## Adjusting pressure to set the lattice parameter b of GaCuI4 (P2/m)

Calculations with r2SCAN+D3(BJ) in VASP 6.6.1 were used to find the pressure at which the lattice parameter b of GaCuI4 (P2/m) came to 3.85 Å, to within 0.01 Å. Runs were available for 0, 1.5, 3, 4.5 and 6 GPa, and only for these.

A first run was made at 0 GPa. It gave 4.02 Å. 3 GPa was run next and gave 3.92 Å. It lay on the side indicated by physics, since pressure usually shortens the lattice parameters and the value so far had been too high. The straight line through the last two points crossed the target at about 5.1 GPa. At 4.5 GPa, the nearest setting, the result was 3.89 Å. A linear estimate from the last two runs put the target at about 6.5 GPa. The run was made at 6 GPa, the closest setting available, and gave 3.85 Å. This was within the tolerance, and the search ended after four runs.